A target band gap among crystals of space group R32

Using LDA in SIESTA, candidates from 10 crystals of space group R32 are calculated one after the other until one has a band gap within 0.2 eV of 2.3 eV. For the structures, a prior r2SCAN relaxation was used. Candidates and their known mean atomic mass:

| candidate | mean atomic mass (u) |
|---|---|
| Sc2ZrPbO6 | 48.43 |
| SrAl2B2O7 | 22.93 |
| TaNb5C6 | 59.80 |
| ZrIn2PbO6 | 62.41 |
| Cu5Sn | 72.74 |
| MgHfAl2O6 | 35.28 |
| BaHfFe2O6 | 52.35 |
| MgAl2SnO6 | 29.30 |
| CaHfAl2O6 | 36.85 |
| Al2PbB2O7 | 32.90 |

Among crystals of space group R32, a higher mean atomic mass has mostly gone with a smaller band gap in earlier results, so the choice is made with that in mind.

Starting with BaHfFe2O6, the result is 0.0 eV. The result lies below the target, so the search moves to a lower mean atomic mass. Al2PbB2O7, at 32.90 u, gives 4.3 eV. A linear estimate from the last two results places the target near a mean atomic mass of 41.95 u. The closest remaining candidate is CaHfAl2O6 (36.85 u), which gives 3.9 eV. The linear estimate from the last two results is a mean atomic mass of about 52.65 u. Of the crystals left, Sc2ZrPbO6, at 48.43 u, is nearest, and it gives 2.3 eV. Found it. This crystal meets the tolerance after four runs.